Aim: find the biaxial strain in the (100) plane at which the maximum atomic spin moment of Sr3CdFe2O6 (C2/m) reaches 3.07 μB, within 0.01 μB. Calculations with PW91 in SIESTA 5.4.2 answer this. Only the settings -1.6, -0.8, 0, +0.8 and +1.6 % can be computed.

At 0 %, the first run gives 3.10 μB. This is too high. The direction is not yet known, so a second run is made at +0.8 %. It gives 3.13 μB. A linear estimate from the last two runs gives about -0.80 %. The run is made at -0.8 %, the nearest setting. Result: 3.07 μB. The result is close enough to the target. No further run is needed.